**Search over biaxial strain in the (0001) plane for a target minimum direct gap in Pt2SnS6 (P-31m)**

Calculations with PBE+D3(BJ) in GPAW were run to find the biaxial strain in the (0001) plane that brought the minimum direct gap of Pt2SnS6 (P-31m) to 1.049 eV within 0.030 eV. Runs were restricted to -2, -1, 0, +1 and +2 %.

A first calculation at 0 % returned 0.916 eV.

The first value was below the target. A probe at +2 % was made next and yielded 0.653 eV.

The last two runs, joined by a straight line, indicated about -1.0 %. At -1 %, the closest available, the result was 1.052 eV.

The tolerance was met, and the search ended here.